FeNi (P4/mmm): choosing the biaxial strain in the (001) plane to obtain a given density

For FeNi (P4/mmm), the aim is a density of 8.486 g/cm³, within 0.020 g/cm³, and the quantity to be varied is the biaxial strain in the (001) plane. The calculations were carried out at the MACE-MPA-0 level in MACE 0.3.16. Calculations are, however, available only at -2.4, -1.2, 0, +1.2 and +2.4 %, so the answer must be drawn from these settings alone.

The calculation at 0 % returns 8.357 g/cm³. Because stretching a crystal usually lowers its density, a value that is too low indicates which side of the range to explore. The next run, at −2.4 %, yields 8.600 g/cm³.

A linear estimate from the last two points places the target near −1.3 %, so the next run is at −1.2 %, the closest setting available. It gives 8.474 g/cm³. This falls within the tolerance, and the search concludes after three runs.